## A chosen longitudinal speed of sound sought among crystals of space group Cm

It was to be found which of 15 crystals of space group Cm reaches a longitudinal speed of sound of 3.1 km/s, within 0.2 km/s. For this, the candidates were calculated one at a time with MACE-MPA-0, using MACE 0.3.16.

Listed below is the volume per atom of each candidate, taken from earlier calculations.

```
candidate       volume per atom (Å³)
Zr2Ta3NbN3                    14.347
Mg2ZnCdTe4                    34.021
ScInSe3                       25.836
Zr3NbW2N6                     11.567
Al4In2Sb3As3                  28.219
Mg3Zn3Al3GaO12                11.025
Zr2Hf3TiN6                    11.559
Li4SiGeS6                     20.406
Ta2Nb4C3                      13.969
TaNb2AlCo8                    12.424
Al6SbN5                       13.687
ZnPb2Se2S                     29.059
GeB4                           9.842
Zn2Al3GaO8                    10.373
Al5GaAs5P                     22.933
```

The candidates were chosen with the help of earlier results for crystals of space group Cm, in which a larger volume per atom mostly goes together with a lower longitudinal speed of sound.

The first candidate taken was Zn2Al3GaO8, and its longitudinal speed of sound came out as 7.6 km/s. Too high a result was obtained, and the next candidate, ZnPb2Se2S, was picked for its larger volume per atom of 29.059 Å³. Its result is 1.8 km/s. By a linear estimate through the last two results, the target lies at a volume per atom of about 24.871 Å³. Among the remaining candidates, ScInSe3 is closest, at 25.836 Å³, and gave 3.0 km/s. This crystal is therefore the one that was looked for, and the search was ended there.